Calculations (PBE, VASP) are used to find at which biaxial strain in the (10-10) plane the in-plane stress of ZnGeO3 (R3c) equals -2.92 GPa, to within 0.70 GPa. The available settings are limited to -2, -1, +1 and +2 %.

The first run is made at +2 %. Result: 6.02 GPa. The value so far is too high. Since more stretching needs more tensile stress, the next setting was taken on the side this indicates: +1 %, which gave 3.15 GPa. By a straight line through the two latest results, the target lies at about -1.1 %. The run at -1 %, nearest to it, gives -3.40 GPa. This is within the tolerance, and the search ends.